## How a crystal with a target density is picked out from crystals that contain silicon

Among 9 crystals that contain silicon, the one with a density of 5.263 g/cm³ is to be found, to within 0.200 g/cm³. The candidates are calculated one at a time in CP2K 2026.2 with PBE. The mean atomic mass of each candidate is already known and is listed in the following table.

```
candidate	structure	mean atomic mass (u)
Ni3PtSi2Pb2	Pm	105.22
YScSiGeO7	P1	31.51
Si7Ge	R3m	33.65
ZrMoSiGe	Pmmm	71.97
CoNiRu2Si8	R3m	45.37
ZrSiGe2N4	I-4	40.07
TiRuSi4	R-3m	43.55
CoNiRuSi6	P3m1	43.02
PtSi	zinc blende	111.58
```

Earlier results for crystals that contain silicon show that those with a higher mean atomic mass mostly have a higher density. This is used to guide the choice of the next candidate.

The search is started with YScSiGeO7. Its density comes out as 4.041 g/cm³.

A higher mean atomic mass should bring the value up, so CoNiRu2Si8 is chosen, with 45.37 u. Its result is 5.330 g/cm³.

Since the result is close enough to the target, 5.263 g/cm³, this crystal is taken as the answer.